### Matching a chosen effective hole mass among sheets that contain selenium: a worked exercise

We are given 11 sheets that contain selenium. We look for one whose effective hole mass equals 0.669 mₑ to within 0.100 mₑ. Each candidate is calculated separately with LDA in SIESTA. Before starting, we collect the band gap of each candidate. These results come from earlier calculations and appear in the table below.

```
candidate,form,band gap (eV)
Al2SeS,single layer,2.0
ZrHfSe4,single layer,0.4
In4Te2SeS,single layer,1.5
HfPtSe3S,single layer,0.5
In2SeS,3 layers,1.0
WSe2,4 layers,0.9
GeSe,single layer,1.0
Zr3TeSeS4,single layer,0.4
HfSeS,3 layers,0.3
MoSe2,single layer,1.6
Ga2SeS,2 layers,1.8
```

Earlier results for sheets that contain selenium show a trend. Those with a larger band gap mostly have a larger effective hole mass. We use this to guide the choice.

A first calculation for Zr3TeSeS4 yields an effective hole mass of 0.205 mₑ.

This is too low. So we choose a crystal with a larger band gap: HfPtSe3S, with 0.5 eV. It gives 0.433 mₑ.

We are below the target. We therefore move to a larger band gap. The candidate In2SeS has 1.0 eV and gives 1.874 mₑ.

That value is too high. A smaller band gap should help, so we try WSe2 (0.9 eV). The result is 0.725 mₑ.

This lies within the tolerance. The search therefore stops at this crystal.